At what biaxial strain in the (0001) plane does the volume per atom of WMoSe4 (P-6m2) come to 19.93 Å³, within 0.08 Å³? To answer this, we ran calculations with rev-vdW-DF2 in Quantum ESPRESSO 7.5 at a sequence of settings. The set of settings we were able to run comprises -3.6, -2.4, -1.2 and 0 % and nothing else.

We began at -1.2 % and obtained 20.15 Å³. The value obtained so far was too high, and since stretching a crystal usually gives it more volume, the search moved to -3.6 %, which gave 19.41 Å³. Following a straight line through the previous two results, we expected to meet the target at about -1.9 %. The closest available setting, -2.4 %, gave 19.77 Å³. The search ended without a setting that meets the tolerance. The target of 19.93 Å³ lies between the results for the neighbouring settings -2.4 % and -1.2 %, but neither comes close enough, and the nearer of the two is -2.4 % with 19.77 Å³. A straight line between the two results reaches the target at about -1.9 %.